Calculations with PBEsol in the unnamed code are run on 10 crystals that contain gallium in turn. The aim is a shear modulus of 27.65 GPa. The tolerance is 3.00 GPa. Each candidate has a formation energy from earlier calculations. These values are collected in the following table.

```
candidate	structure	formation energy (eV/atom)
LaYGa2O6	P4/mmm	-2.6312
Ga2Pt	antifluorite	-0.5808
GaInSb2	R-3m	0.0221
GaCu3N	Pm-3m	0.2702
Sc2Ga2As3N	I4/mmm	-0.6539
ScAl2GaN4	Pm	-1.2537
GaInO3	P6_3/mmc	-1.7933
Sr2CaGa3Sn3H3	R3	-0.4857
Y3Sc4GaN8	Pmmm	-1.6407
Ga5AsP4	Imm2	-0.3870
```

Earlier results cover crystals that contain gallium. They show that a higher formation energy mostly comes with a lower shear modulus. The workflow uses this to pick candidates.

Candidate one is ScAl2GaN4. It yields 80.59 GPa.

Since the value is too high, the next crystal needs a higher formation energy. GaInSb2 has a formation energy of 0.0221 eV/atom. Its calculated value is 15.89 GPa.

The last two results define a straight line in formation energy. This line meets the target near -0.2098 eV/atom. Ga5AsP4 is nearest to that, at -0.3870 eV/atom, and gives 51.01 GPa.

The search ends without a match. The results so far and the search rule place the wanted formation energy between -0.3870 eV/atom and 0.0221 eV/atom. None of the untried candidates has a value in that range. The closest result was for GaInSb2, with 15.89 GPa.